Candidates: 11 cadmium-doped crystals. Target: a substitution energy of 3.0 eV, within 0.1 eV. Method SevenNet-l3i5, code SevenNet, one candidate per run.

Earlier calculations give the change in volume per atom of each candidate:

| candidate | crystal structure | defect | change in volume (%) |
|---|---|---|---|
| GaTe | NiAs type | Cd-doped, cell of 36 atoms | 0.39 |
| MgZnGe2O6 | R3 | Cd-doped, cell of 40 atoms | 2.42 |
| SrAgAs | P6_3/mmc | Cd-doped, cell of 24 atoms | 1.37 |
| Zn6SeS5 | P3m1 | Cd-doped, cell of 36 atoms | 1.47 |
| Ga2Se3 | Cc | Cd-doped, cell of 50 atoms | 0.63 |
| Al2CoRu | Heusler | Cd-doped, cell of 32 atoms | 1.53 |
| InP | wurtzite | Cd-doped, cell of 36 atoms | 0.02 |
| In4AsP3 | Cm | Cd-doped, cell of 32 atoms | -0.26 |
| Al2GaInO6 | R3 | Cd-doped, cell of 40 atoms | 1.96 |
| InPt7 | Fm-3m | Cd-doped, cell of 64 atoms | -0.03 |
| TaBiSN2 | P-6m2 | Cd-doped, cell of 30 atoms | -0.77 |

For cadmium-doped crystals, previous results link a larger change in volume per atom to a higher substitution energy in most cases, which informs the next choice.

Run 1 is Cd-doped In4AsP3. Its substitution energy is 0.2 eV. The value is below the target, so Cd-doped Al2CoRu comes next. Its change in volume per atom, 1.53 %, is larger, and its result is 3.0 eV. This is the crystal sought, and the search ends.